The task is to find, among 8 films that contain osmium, one whose work function is 4.63 eV to within 0.01 eV. Each candidate is calculated separately with PBEsol in GPAW 26.7.0.

The mean nearest-neighbour distance of the candidates, from earlier calculations, is as follows.

```
candidate	crystal structure	film	mean nearest-neighbour distance (Å)
Al4RuOs(110)	C2/m	11.8 Å	2.5498
LuOs2Si2(100)	I4/mmm	6.2 Å	2.4929
Ga3Os(001)	P4_2/mnm	16.9 Å	2.4597
TaAlOs2(110)	Heusler	4.4 Å	2.5440
Fe3Os3Ge2(111)	–	8 Å, Os at the surface	2.5095
LuYAgOs(110)	F-43m	4.8 Å	2.7401
OsMo(11-20)	WC type	8.3 Å	2.5677
HfOs(110)	CsCl type	4.6 Å	2.6566
```

Earlier results for films that contain osmium show that those with a larger mean nearest-neighbour distance mostly have a smaller work function. This guides the choice.

The first candidate is LuYAgOs(110), with a work function of 3.29 eV. The result is below the target. We therefore turn to a crystal with a smaller mean nearest-neighbour distance, namely LuOs2Si2(100) (2.4929 Å), and obtain 4.58 eV. The linear estimate from the last two results is a mean nearest-neighbour distance of about 2.4833 Å. Of the crystals left, Ga3Os(001), at 2.4597 Å, is nearest, and it gives 4.64 eV. This crystal meets the target of 4.63 eV within the tolerance, so it is the one we wanted.